Selecting one of the crystals that contain aluminium by its minimum optical phonon frequency

The question is which of 8 crystals that contain aluminium has a minimum optical phonon frequency of 32.16 cm⁻¹, within 3.00 cm⁻¹. I calculate the minimum optical phonon frequency with PET-OMat-S in UPET 0.3.1, one candidate at a time. The candidates and their bulk moduli, taken from earlier calculations, are listed below.

| candidate | structure | bulk modulus (GPa) |
|---|---|---|
| Al2B2PN3 | P3m1 | 189.85 |
| AlNi4Ge3 | Im-3m | 135.42 |
| Al3GaIn4N8 | Cm | 144.85 |
| AlIn4As3P2 | R3m | 54.32 |
| TaNbAl4Co6 | Pmm2 | 165.78 |
| HfAlB4 | Pmmm | 199.44 |
| Na2Al2SiSb | P4mm | 28.55 |
| Ti2TaAl8W | Imm2 | 122.05 |

Among crystals that contain aluminium, a higher bulk modulus has mostly gone with a higher minimum optical phonon frequency in earlier results, so I chose the next candidate on that basis. The first candidate is Al3GaIn4N8, with a minimum optical phonon frequency of 75.98 cm⁻¹. Above the target, so next comes AlIn4As3P2, whose bulk modulus is lower at 54.32 GPa. It gives 33.90 cm⁻¹. That matches the target of 32.16 cm⁻¹, and the search ends after two runs.